Our target is a lattice parameter a of 4.0633 Å for Au (fcc), with a tolerance of 0.0030 Å. The quantity to vary is the share of Au replaced by Co. Calculations are done with EAM in LAMMPS 22 Jul 2025. Runs are possible only at the settings 0, 3.7, 6.25 and 12.5 %.

We begin at 0 %. The result is 4.0801 Å.

The first setting lies at the end of the range. Its value is too high. So the search continues on the one side that is left, with 6.25 %. This gives 4.0502 Å.

A straight line through the last two runs reaches the target at about 3.5 %. The nearest available setting is 3.7 %. It gives 4.0626 Å.

The result agrees with the target 4.0633 Å within the tolerance. We stop after three runs.

The table that follows repeats each run described above. The runs are given in the order in which they were made.

| share replaced (%) | a (Å) |
|---|---|
| 0 | 4.0801 |
| 6.25 | 4.0502 |
| 3.7 | 4.0626 |